The question is at which biaxial strain in the (100) plane the mean nearest-neighbour distance of Li2PdO2 (Immm) reaches 2.008 Å, within 0.003 Å. I answer it with PET-OMat-S calculations in UPET 0.3.1. My calculations are restricted to the settings 0, +1, +2 and +3 %, so I cannot evaluate any value in between.

Run 1 is at 0 %. It gives 1.973 Å. So far the value is too low. It is known that stretching a crystal usually moves its atoms apart. I therefore choose +2 % as the next setting and obtain 2.007 Å. This is within the tolerance, so I stop here.